The question was at which thickness of a hydrogen-capped film with (311) faces the band gap of Si (diamond) would reach 2.5 eV, within 0.1 eV. Calculations with HSE06 in the unnamed code were used to answer it. No settings other than 6.6, 9.8, 13.1 and 16.4 Å could be used for the runs.

The search began at 16.4 Å, where the value came out at 1.5 eV. The opening run sat at the limit of the available settings and fell short of the target. With every remaining setting lying on one side, 9.8 Å followed and gave 1.9 eV. Since the last step had moved toward the target without reaching it, the search went on to 6.6 Å. This gave 2.5 eV. This lay within the tolerance of the target, and the search ended there after three runs.